Target: a maximum zone-centre phonon frequency without LO shift of 549.14 cm⁻¹, give or take 20.00 cm⁻¹. Candidates: 14 crystals that contain bismuth. Method: PBE in SIESTA, one crystal per run.

The mean atomic mass of every candidate is already known:

| candidate | structure | mean atomic mass (u) |
|---|---|---|
| Au2Bi | cubic Laves | 201 |
| AlIn2Bi3 | P3m1 | 147 |
| BaLiBi | P-6m2 | 118 |
| Ba3LaBi2 | Immm | 161 |
| Cs2NaBiF6 | Fm-3m | 61 |
| NaLiBi2O6 | R3 | 54 |
| Rb2Bi3 | Fmmm | 160 |
| LiMgBi | half-Heusler | 80 |
| K2NbBiO6 | Fm-3m | 48 |
| GaBiN2 | R-3m | 77 |
| TaPb2BiO6 | P4/mmm | 90 |
| CuAgSnBi | Pmm2 | 125 |
| CuPdSnBi | Pmm2 | 124 |
| SnPbBi2O6 | R-3 | 84 |

The choice is guided by earlier results for crystals that contain bismuth, in which a higher mean atomic mass mostly meant a lower maximum zone-centre phonon frequency without LO shift.

Rb2Bi3 first. Its maximum zone-centre phonon frequency without LO shift is 119.83 cm⁻¹. Too low. So next a crystal with a lower mean atomic mass: Cs2NaBiF6, whose mean atomic mass is 61 u. It gives 451.74 cm⁻¹. The result is below the target, so we move to a lower mean atomic mass. K2NbBiO6 has 48 u and gives 710.07 cm⁻¹. On a straight line through the last two points, the target needs a mean atomic mass of roughly 56 u. Nearest among those left: NaLiBi2O6, at 54 u. It gives 535.52 cm⁻¹. That fits, so the search stops with this crystal after four runs.